**Data on Mg2SeS (P3m1): lattice parameter c versus pressure**

The search described below seeks the pressure at which Mg2SeS (P3m1) has a lattice parameter c of 6.4977 Å, within 0.0100 Å, with every run done with PBE in VASP. Runs are available at 0, 2, 4 and 6 GPa and at no other settings, which means the setting in question can only be one of these.

Starting at 0 GPa, the calculation gives 6.6795 Å.

It is known that pressure usually shortens the lattice parameters. With the current value too high, this pointed the search toward 4 GPa, and the run there gave 6.5018 Å.

That is close enough to 6.4977 Å to fall within the tolerance, and no further runs were needed.